Using LDA in GPAW, the number of layers was adjusted from run to run to bring the minimum direct gap of GeS (Pnma) to 1.521 eV, within 0.020 eV. All structures were relaxed with rVV10 in an earlier step, and were not relaxed again for these calculations. The available settings are limited to 1, 2, 3 and 4 layers.

Starting at 4 layers, the value obtained is 1.378 eV.

An undershoot at the very first run, which used the outermost setting, leaves a single direction open. Moving one step in that direction, to 2 layers, gives 1.512 eV. As this is close enough to the target of 1.521 eV, no further runs were needed.